Which of 13 crystals that contain magnesium has a band gap of 4.935 eV, within 0.200 eV? The band gap is calculated for one candidate at a time, with B3LYP in VASP. The crystal structures had been relaxed with PBEsol before these calculations. The known values of the mean atomic mass for all candidates are as follows.

```
candidate	mean atomic mass (u)
MgZnTe2 (P-4m2)	86
Mg3Sb2 (P-3m1)	63
Mg3ScAlO6 (R3m)	22
Mg3Te2Se (I-4m2)	68
MgAl2O4 (spinel)	20
MgTe (wurtzite)	76
Mg3As2 (P-3m1)	45
Y2MgGeO6 (P4/mmm)	37
Mg2TiO4 (I-42d)	23
Mg2TiSnO6 (R3)	31
CaMg2Bi2 (P-3m1)	101
MgHgTeSe (R3m)	108
CaMg2N2 (P-3m1)	23
```

Within crystals that contain magnesium, those with a higher mean atomic mass have mostly shown a smaller band gap in earlier results, and this guides the search.

1. First in line is Mg2TiO4, with a calculated value of 6.480 eV.
2. Since the value is too high, we turn to Mg3As2, with a higher mean atomic mass of 45 u. The result is 2.025 eV.
3. A linear estimate based on the last two results points to a mean atomic mass of about 31 u, and Mg2TiSnO6, the nearest remaining candidate at 31 u, yields 5.079 eV.

That matches the target of 4.935 eV, so this is the crystal that was sought.